The goal is a density of 4.102 g/cm³ for VAlC2 (P3m1), within 0.010 g/cm³, by adjusting the biaxial strain in the (0001) plane. The runs below were done with PBEsol in VASP 6.6.1. Only the following settings can be run: -2, -1, 0, +1 and +2 %.

At 0 % the result is 4.049 g/cm³.

Here it helps to recall that stretching a crystal usually lowers its density. The value is currently too low, so the next run uses −2 % and gives 4.165 g/cm³.

From a straight line through the two most recent results, the target should be at about −0.9 %. The run at −1 %, as close as possible to that, gives 4.106 g/cm³.

That falls within the tolerance around the target, which ends the search.

The full list of runs, in the order they were carried out, is below.

| strain (%) | density (g/cm³) |
|---|---|
| 0 | 4.049 |
| −2 | 4.165 |
| −1 | 4.106 |